# Volume per atom of Nb3SnPb2O9 (P-3m1) as a function of biaxial strain in the (0001) plane, and where it meets the target

Using r2SCAN in the unnamed code, I looked for the biaxial strain in the (0001) plane that brings the volume per atom of Nb3SnPb2O9 (P-3m1) to 13.262 Å³, to within 0.007 Å³. I should say that runs are possible at -1.6, -0.8, 0, +0.8 and +1.6 % and at nothing in between.

The first run, at +1.6 %, gave 13.408 Å³. Up to now the value is too high. It is known that stretching a crystal usually gives it more volume. Following that, the search moves on to 0 %, where the result is 13.321 Å³. A linear estimate from the last two runs gives about -1.09 %. The next run was therefore at -0.8 %, the nearest available setting, with a result of 13.296 Å³. Going by a straight line through the last two points, the target should be reached near -1.89 %. The nearest available setting, -1.6 %, gave 13.260 Å³. This result is close enough to 13.262 Å³, so no further runs are needed. The search took four runs in total.